Which of the crystals that contain oxygen has the wanted minimum direct gap

Target: a minimum direct gap of 6.04 eV, within 0.20 eV. The candidates are 8 crystals that contain oxygen. We run revPBE+D3 calculations in SIESTA, one crystal after another. All calculations start from structures relaxed with PBEsol. Known values of mean atomic mass for the candidates:

```
candidate,mean atomic mass (u)
Si2N2O (Cmc2_1),20
CaCdS2O8 (Amm2),29
InGaZnO4 (R3m),45
GeO2 (rutile),35
BaAl2B2O7 (R32),27
AlInCdO4 (R3m),45
Lu2Si2O7 (C2/m),47
LiBO2 (P2_1/c),12
```

Earlier results for crystals that contain oxygen show a trend. Those with a higher mean atomic mass mostly have a smaller minimum direct gap. We use this to guide the choice.

First up is Lu2Si2O7, with a minimum direct gap of 4.99 eV.

Below target. The next choice is AlInCdO4, with a lower mean atomic mass of 45 u. Its result is 1.21 eV.

With AlInCdO4, the value moved away from the target. This shows that the mean atomic mass is only a rough guide. Since the value is too low, we look for a lower mean atomic mass. LiBO2 has 12 u. It gives 5.94 eV.

The result is close enough to the target. So this crystal is the one we wanted.